From a set of 13 crystals that contain phosphorus, a crystal with an elastic constant C11 of 243.26 GPa is sought, with a tolerance of 10.00 GPa. The elastic constant C11 is computed for one candidate at a time using PET-MAD-S 1.6 in UPET. For all candidates, the mean nearest-neighbour distance has already been calculated. The values are collected below.

| candidate | mean nearest-neighbour distance (Å) |
|---|---|
| TlSiP (R3m) | 2.44 |
| NbP (rock salt) | 2.54 |
| BaSn2AsP (P4mm) | 2.83 |
| In4AsP3 (P3m1) | 2.57 |
| AlIn2Sb2P (I-4m2) | 2.63 |
| ZrHf2PC (R3m) | 2.41 |
| AlSbP2 (R3m) | 2.42 |
| Al3As2P (P3m1) | 2.41 |
| Ca3Ag3AsP2 (P-62m) | 2.79 |
| Y4P2Se3 (P-43m) | 2.75 |
| AlBP2 (P3m1) | 2.09 |
| In4BSb2P3 (R3m) | 2.49 |
| TiWPC (P-6m2) | 2.24 |

Previous calculations on crystals that contain phosphorus show a tendency for the elastic constant C11 to be lower when the mean nearest-neighbour distance is larger. This tendency informs the choice of the next candidate.

The first candidate is AlIn2Sb2P, whose elastic constant C11 comes out as 87.95 GPa.

Being below the target, this result points to a crystal with a smaller mean nearest-neighbour distance. TiWPC, whose mean nearest-neighbour distance is 2.24 Å, gives 358.22 GPa.

As the result is too high, a candidate with a larger mean nearest-neighbour distance is taken next. For TlSiP (2.44 Å), the calculation gives 105.20 GPa.

This is too low, so a crystal with a smaller mean nearest-neighbour distance is chosen next: ZrHf2PC, with a mean nearest-neighbour distance of 2.41 Å. It gives 247.34 GPa.

This crystal meets the criterion, and no further candidates need to be examined.